Calculations with rVV10 in the unnamed plane-wave code are run on 10 magnesium-doped crystals, one after the other, until one has a substitution energy of 1.800 eV within 0.200 eV. Earlier calculations provide the distance to the site's neighbours for all candidates. They are listed here.

\begin{tabular}{lrrr}
\hline
candidate & crystal structure & defect & mean distance to neighbours (Å) \\
\hline
WS2 & P6\_3/mmc & Mg-doped, cell of 24 atoms & 2.5093 \\
HfS2 & CdI2 type & Mg-doped, cell of 27 atoms & 2.6059 \\
ScVBr6 & P-31m & Mg-doped, cell of 48 atoms & 2.6744 \\
SbAsSe3 & Pnma & Mg-doped, cell of 40 atoms & 2.7453 \\
ScGeSbTe4 & R3m & Mg-doped, cell of 28 atoms & 3.0481 \\
MoSe2 & P6\_3/mmc & Mg-doped, cell of 24 atoms & 2.6427 \\
NiSi2 & fluorite & Mg-doped, cell of 48 atoms & 2.5760 \\
TiSe2 & CdI2 type & Mg-doped, cell of 27 atoms & 2.6900 \\
Bi4Sb2Te8S & C2/m & Mg-doped, cell of 30 atoms & 2.9553 \\
TaMnTe2Se2 & P-6m2 & Mg-doped, cell of 24 atoms & 2.8607 \\
\hline
\end{tabular}

The choice is guided by earlier results for magnesium-doped crystals. In these, the substitution energy is mostly lower where the distance to the site's neighbours is larger.

The search begins with Mg-doped MoSe2. The calculated substitution energy is 2.519 eV. Too high. Next is Mg-doped TiSe2, whose distance to the site's neighbours is larger at 2.6900 Å. The result is 1.676 eV. This meets the target of 1.800 eV. The search ends here.